At what share of Ge replaced by Hf does Ge3SnO8 (P2) reach a density of 6.62 g/cm³, to within 0.10 g/cm³? To find out, we run r2SCAN calculations in GPAW at several settings. Only the following settings are available for runs: 0, 33.3, 66.7 and 100 %.

To begin, we calculate at 33.3 %. The result is 7.46 g/cm³. We are above the target, but one run does not give us a slope. At 66.7 %, the next run gives 8.29 g/cm³. That moved away from the target. We go the other way, to 0 %, and get 6.57 g/cm³. The result falls within the tolerance, which completes the search.